Our goal: tune the pressure until the lattice parameter a of LiCuCl2 (R-3m) comes to 3.451 Å, to within 0.010 Å. Each run is a MACE-MPA-0 calculation done in MACE 0.3.16. Keep in mind that runs are possible only at 0, 3, 6, 9 and 12 GPa, and at no other setting.

First we try 0 GPa. The result is 3.672 Å.

The value so far is too high. We know that pressure usually shortens the lattice parameters, so the next setting should be on the side this points to. That is 3 GPa, and it gives 3.595 Å.

A straight line through the last two runs reaches the target at about 8.6 GPa. The nearest setting we can use is 9 GPa, and it gives 3.487 Å.

Putting a straight line through the last two results puts the target at roughly 11.0 GPa. The closest setting is 12 GPa, and there we get 3.448 Å.

This result is close enough to the target of 3.451 Å, which ends the search.